### Matching a desired density of states near the Fermi level across crystals of space group Pmn2_1

Among 12 crystals of space group Pmn2_1, we searched for one with a density of states near the Fermi level of 0.30 states/eV per atom, within 0.01 states/eV per atom, calculating one candidate at a time with CP2K at the LDA level. The crystal structures used in these calculations had previously been relaxed at the PBE level. For every candidate, the mean atomic mass was available beforehand and is given below.

```
candidate,mean atomic mass (u)
InNi2Sb,88.49
CrTeC,63.87
NiCuAgSn,87.20
TiNiSiGe,51.82
ZrNiSi2,51.52
Cr2AsP,52.47
CoNiGe2,65.72
CoCuSi2,44.66
CoNiSiGe,54.59
TiNiGe2,62.95
GaNi2As,65.51
ZrTiSi2,48.82
```

The choice among the candidates is guided by earlier results for crystals of space group Pmn2_1, in which a higher mean atomic mass mostly came with a higher density of states near the Fermi level.

We began with InNi2Sb, whose density of states near the Fermi level comes out as 0.40 states/eV per atom. The value lies above the target, and the next candidate, NiCuAgSn, has a lower mean atomic mass of 87.20 u. It yields 0.45 states/eV per atom. This result for NiCuAgSn goes against the rule of thumb, moving away from the target, and so the mean atomic mass cannot be all that matters. With the result above the target, we turned to CoNiGe2, whose mean atomic mass of 65.72 u is lower, and found 0.41 states/eV per atom. Being too high, this led us to a candidate with a lower mean atomic mass, namely CoNiSiGe (54.59 u), for which the calculation gives 0.37 states/eV per atom. As the result is too high, ZrNiSi2 was taken next because of its lower mean atomic mass, 51.52 u, and it gives 0.30 states/eV per atom. With this result, the search has found the crystal it was looking for, after five runs.